Question: at which number of layers does the minimum direct gap of AlCl3 (C2/m) reach 5.45 eV, within 0.01 eV? Calculations with PBE+D3(BJ) in GPAW 26.7.0 answer it. Calculations can be done at 1, 2, 3 and 5 layers and at no other settings.

The first run, at 5 layers, gives 5.40 eV. The opening run took the outermost setting and fell short of the target. This leaves a single direction open. Moving to 2 layers gives 5.52 eV.

The target lies between the results at 2 layers and 5 layers, so the next run is at 3 layers, between them: 5.45 eV. This meets the target of 5.45 eV within tolerance, and no further runs are needed.